Goal: find the biaxial strain in the (111) plane at which the volume per atom of GaSb (zinc blende) reaches 29.454 Å³, within 0.080 Å³. Calculations with PET-MAD-S 1.6+D3(BJ) in UPET 0.3.1. The grid of settings is fixed at -1.2, 0, +1.2 and +2.4 %, so every run has to use one of these.

Run 1: −1.2 %, result 27.897 Å³. As stretching a crystal usually gives it more volume, a value that is too low calls for a step toward 0 %. That run gives 28.401 Å³. A straight line through the last two runs reaches the target near +2.5 %. Nearest available setting +2.4 % gives 29.451 Å³. The target is met within tolerance after three runs. No further runs.